**A screen of crystals that contain sulfur by volume per atom**

The goal was to find, among 9 crystals that contain sulfur, a crystal with a volume per atom of 30.4 Å³, give or take 0.4 Å³. Candidates were calculated one by one with PBEsol in VASP 6.6.1.

Each candidate's mean atomic mass was already available and is listed below.

| candidate | structure | mean atomic mass (u) |
|---|---|---|
| TaSN | P2_1/c | 75.7 |
| Mg5TeS4 | R-3m | 37.7 |
| RbScS2 | R-3m | 48.6 |
| Ga2AgAsS2 | I-4m2 | 64.4 |
| CuInS2 | P-4m2 | 60.6 |
| Li2BeSnS4 | I-4 | 33.7 |
| Zr4Se3S5 | Cm | 63.5 |
| Pb2TeS | Ima2 | 143.5 |
| Pb5Te3S2 | I4/mmm | 148.3 |

Previous calculations on crystals that contain sulfur had shown a tendency for the volume per atom to be larger when the mean atomic mass was higher. That tendency guided which candidate came next.

Ga2AgAsS2 was calculated first. Its volume per atom came to 21.6 Å³. The value was too low, pointing to a higher mean atomic mass. The next candidate, Pb5Te3S2 with 148.3 u, gave 30.5 Å³. That was close enough to 30.4 Å³, so this crystal was the one the search had been looking for. It took two runs.